This search covers 8 sheets that contain germanium. The target is an electron affinity of 3.827 eV, within 0.050 eV. We run r2SCAN+rVV10 in VASP for one candidate at a time. We already know the band gap of every candidate from earlier calculations:

```
candidate           form  band gap (eV)
Ge2Sb2Se5   single layer          0.727
GeSnBi4Te8      2 layers          0.808
GeI2            2 layers          2.328
Ge4TeSe3        2 layers          1.199
Sc2Ge2S5        2 layers          1.075
Sc2Ge2Se5   single layer          1.084
GeSn2Se6        2 layers          0.676
GeSnS3          2 layers          1.881
```

This rule holds for sheets that contain germanium in earlier results: if the band gap is larger, the electron affinity is mostly smaller. It guides the search.

The search begins with Sc2Ge2S5, which gives 5.031 eV. The result is too high, so we go to a larger band gap. The next candidate is GeSnS3 (band gap 1.881 eV). We get 3.808 eV. The search ends here, after two runs. This is the crystal we looked for.